The question is which of 12 crystals that contain titanium has a density of states near the Fermi level within 0.040 states/eV per atom of 0.970 states/eV per atom. Calculations with PBEsol in GPAW 26.7.0 are made for one candidate after another. The candidates are listed below together with their volume per atom. Each value is taken from earlier calculations.

```
candidate   structure  volume per atom (Å³)
TiAgRhRu        F-43m                14.662
TiTa2N3           P-6                10.901
ZrTiTaN3         P3m1                10.507
TiTa3C4          Pmmm                10.739
TiIrRu2        P4/mmm                14.093
TiCo2Ag          Pmm2                13.165
TiTa             R-3m                17.454
Ti2AlCu          P4mm                14.853
Ti2CuPt        P4/mmm                14.670
Ti3Zn      Cu3Au type                15.518
Ti2CoMo        P4/mmm                14.021
TiTaGe2O6      P4/mmm                12.146
```

Earlier results for crystals that contain titanium show that those with a larger volume per atom mostly have a higher density of states near the Fermi level. This guides the choice of candidates.

The first candidate, ZrTiTaN3, gives 0.400 states/eV per atom. Being below the target, this calls for a candidate with a larger volume per atom. TiCo2Ag, at 13.165 Å³, gives 0.944 states/eV per atom. This value is within the tolerance. The search thus ends after two runs with this crystal.